Calculations with r2SCAN, performed in the unnamed plane-wave code for one candidate at a time, are used to find which of 10 crystals that contain lithium has a Young's modulus of 55.72 GPa to within 4.00 GPa.

For each candidate, the volume per atom is available from earlier calculations. The values are as follows.

| candidate | volume per atom (Å³) |
|---|---|
| Li2Zn2AsP (P-4m2) | 16.30 |
| LiPd2Ge (Heusler) | 13.68 |
| LiAuGe (P6_3/mmc) | 16.61 |
| Cs2LiGaH4F2 (C2/m) | 16.39 |
| LiLu (CsCl type) | 23.81 |
| LiGa2Rh (Heusler) | 13.55 |
| Li3Ag5O4 (C2/m) | 14.74 |
| Li2NbBiO6 (R-3) | 11.17 |
| LiSc2Co (Heusler) | 16.49 |
| Li5MoAs2N (P4/mmm) | 13.51 |

In earlier results for crystals that contain lithium, the crystals with a larger volume per atom mostly have a lower Young's modulus. The search makes use of this. Starting with Li2NbBiO6, one obtains a Young's modulus of 210.02 GPa. Since the result is too high, the search moves to a larger volume per atom. The candidate LiLu, whose volume per atom is 23.81 Å³, gives 54.79 GPa. The search among the crystals is therefore complete, with this crystal meeting the target of 55.72 GPa.